Which of the crystals that contain palladium has the wanted maximum atomic spin moment

We want to find, among 9 crystals that contain palladium, a crystal whose maximum atomic spin moment is 3.48 μB, allowing 0.08 μB. The maximum atomic spin moment is calculated for one candidate after another with WC in Quantum ESPRESSO. The geometry of each crystal comes from an earlier relaxation with PBE.

The table below gives the density of states near the Fermi level of the candidates, as found in earlier calculations.

```
candidate   structure  DOS within 0.2 eV of the Fermi level (states/eV per atom)
CoPd          WC type                                                       1.06
Fe3Pd           P-6m2                                                       1.19
MnFeNi3Pd3       P4mm                                                       0.70
Co3Pd            R-3m                                                       1.16
Co2Cu4PdPt       P4mm                                                       0.75
Co3Pd           P-6m2                                                       1.03
Fe2CoPd        P4/mmm                                                       0.68
Ni3Pd           P-6m2                                                       2.12
Ni2PdPt          P4mm                                                       1.46
```

Among crystals that contain palladium, a higher density of states near the Fermi level has mostly gone with a smaller maximum atomic spin moment in earlier results. We use this to decide which candidate to try.

For CoPd, the first candidate, the maximum atomic spin moment is 2.04 μB. Since the value is too low, we pick a candidate with a lower density of states near the Fermi level. That is MnFeNi3Pd3, at 0.70 states/eV per atom, which yields 3.50 μB. This crystal satisfies the requirement, and we can stop after two runs.